The question was at which biaxial strain in the (001) plane the density of states near the Fermi level of Mn6SiSnC2 (P4/mmm) reaches 0.71 states/eV per atom, within 0.01 states/eV per atom. I answered it with PBEsol calculations in GPAW. Only -1.2, 0, +1.2 and +2.4 % are available as settings for these runs.

Starting at 0 %, the calculation gave 0.69 states/eV per atom.
It came out too low. To find out which way to go, I ran −1.2 % as well and got 0.66 states/eV per atom.
The last two runs, joined by a straight line, point to roughly +0.8 %. I used +1.2 %, the closest available, and it gave 0.71 states/eV per atom.
With that, the target of 0.71 states/eV per atom is met within the tolerance, and the search is done.